Which of 13 crystals of three elements has an effective electron mass of 0.31 mₑ, give or take 0.02 mₑ? To answer this, we calculate the effective electron mass of one candidate after another, using rev-vdW-DF2 in CP2K. The crystal structures used here had been relaxed beforehand with r2SCAN+D3(BJ). The table below lists the minimum direct gap of every candidate, taken from earlier calculations.

| candidate | minimum direct gap (eV) |
|---|---|
| AlBN2 (Pmm2) | 2.6 |
| Sn2SeS3 (P3m1) | 1.1 |
| AlB7P8 (Fmm2) | 0.7 |
| MoTeSe (P6_3mc) | 1.2 |
| HfSeS (P2_1/m) | 0.9 |
| Hf2Se3S (P3m1) | 1.3 |
| HfPtS4 (P2/m) | 1.0 |
| TiGeTe6 (C2/m) | 0.4 |
| Ge2H2O3 (R-3) | 4.6 |
| Si2H2O3 (R-3) | 6.3 |
| AlB7As8 (Fmm2) | 0.7 |
| AlB7N8 (Fmm2) | 3.7 |
| Mo2TeS3 (Cm) | 1.3 |

The choice of candidates is guided by earlier results for crystals of three elements, in which a larger minimum direct gap mostly comes with a larger effective electron mass.

As a first candidate we take HfPtS4, which gives 0.42 mₑ. The result lies above the target. Following the rule of thumb, we pick a crystal whose minimum direct gap is smaller, namely AlB7P8 (0.7 eV), and obtain 0.30 mₑ. With this result the search is over, because this crystal is the one being sought.